Using rev-vdW-DF2 in VASP 6.6.1, I search for the biaxial strain in the (001) plane that gives HfPtTe2S2 (Pm) a strain normal to the plane of −2.1 %, with a tolerance of 0.2 %. Calculations can be run at -2, -1, +1 and +2 %, but not at values in between or beyond these.

Starting at −1 %, I get 1.1 %.

So far the result has been too high. A crystal that is stretched in a plane usually gets thinner across it, which is why I chose +1 % for the next run. The result was −1.1 %.

From the last two runs, a linear estimate gives roughly +1.9 %. I use +2 %, as close as the settings allow, and get −2.1 %.

That is within the tolerance, so the search stops here.